Matching a target elastic constant C11 within crystals of space group P4mm

Task: among 9 crystals of space group P4mm, find one with an elastic constant C11 of 82 GPa, within 10 GPa. I compute one candidate at a time, using PET-OMAD-S in UPET. The volume per atom of every candidate is already known from earlier calculations. I list them here.

```
candidate   volume per atom (Å³)
Zr2Nb2CN3                 11.325
TiTaV2Ge2                 14.775
BaHg2AsP                  29.429
Hf2Nb2CN3                 11.141
La2Al6AgAu                20.398
HfTaV2Ge2                 15.464
K2Ca2SbAs                 35.142
ReMoO6                    13.392
CaSc2Ge2                  29.263
```

Among crystals of space group P4mm, a larger volume per atom has mostly gone with a lower elastic constant C11 in earlier results. This guides my choice.

1. I begin with ReMoO6 and get an elastic constant C11 of 372 GPa.
2. Too high. Moving to a larger volume per atom, the next choice is CaSc2Ge2 (29.263 Å³), which yields 83 GPa.

So this is the one, and I stop here.